The question is which of 13 crystals that contain manganese reaches a maximum atomic spin moment of 4.24 μB, within 0.04 μB. Candidates are calculated one after another using r2SCAN in the unnamed code.

From earlier calculations, volume per atom for each candidate is as follows.

```
candidate    structure  volume per atom (Å³)
MnNi4Pd2Pt        P4mm                  12.8
MnZn         CsCl type                  14.1
MnIn2O4         spinel                  13.2
Sr2MnO3           Immm                  14.7
Ba2Mn2Bi2O    P6_3/mmc                  29.2
MnPt            P4/mmm                  14.8
Mn5Al4Ga        P4/mmm                  13.9
MnAg         CsCl type                  16.7
MnInNiRh          Pmmm                  14.6
Mn2CoNi12Pt     I4/mmm                  11.3
MnInAgPd         F-43m                  17.0
MnPt6O8          Fm-3m                  12.2
MnFe4Co2Pt      P4/mmm                  12.4
```

In crystals that contain manganese, volume per atom is a useful guide, since earlier results mostly pair a larger volume per atom with a larger maximum atomic spin moment.

The first candidate is MnZn. Its maximum atomic spin moment comes out as 3.80 μB. Since the value is too low, MnInAgPd is tried next for its larger volume per atom of 17.0 Å³. It gives 4.27 μB. Close enough to 4.24 μB, so this crystal is the one looked for.